Here I looked for the biaxial strain in the (0001) plane that gives MgZn2CdO4 (P3m1) a density of 5.22 g/cm³, allowing a deviation of 0.01 g/cm³. All runs used MACE-MPA-0 in MACE. Keep in mind that we can only run the calculations at -1.5, -0.75, 0, +0.75 and +1.5 %, so the answer has to be one of those settings.

Starting at 0 %, the value is 5.14 g/cm³. The current result is too low, and stretching a crystal usually lowers its density. Putting those two together, the next setting to try was -1.5 %. It gave 5.22 g/cm³. Since this is within the tolerance, the search is finished, with two runs in total.